This search asks which of 9 crystals with the zinc-blende structure reaches an effective hole mass of 0.330 mₑ, within 0.007 mₑ. We use SCAN in GPAW 26.7.0 and calculate one candidate at a time. For each candidate, the band gap is known from previous calculations. These values are collected here.

| candidate | band gap (eV) |
|---|---|
| SnC | 0.93 |
| GeC | 1.88 |
| CdTe | 1.01 |
| SiSn | 0.74 |
| AlAs | 1.75 |
| CdS | 1.46 |
| CdSe | 0.95 |
| SiC | 1.71 |
| SiGe | 0.78 |

A useful guide here comes from earlier results for crystals with the zinc-blende structure. In these, a larger band gap is mostly found together with a larger effective hole mass, and we chose candidates accordingly. Our first choice is CdTe, with a calculated effective hole mass of 0.181 mₑ. Since we are below the target, we look for a larger band gap. For SiC it is 1.71 eV, and the result is 0.473 mₑ. Drawing a straight line through the last two results, we expect the target near a band gap of 1.37 eV. The closest remaining candidate is CdS (1.46 eV), which yields 0.335 mₑ. That matches the target of 0.330 mₑ, and so this crystal is the one sought. The search took three runs in total.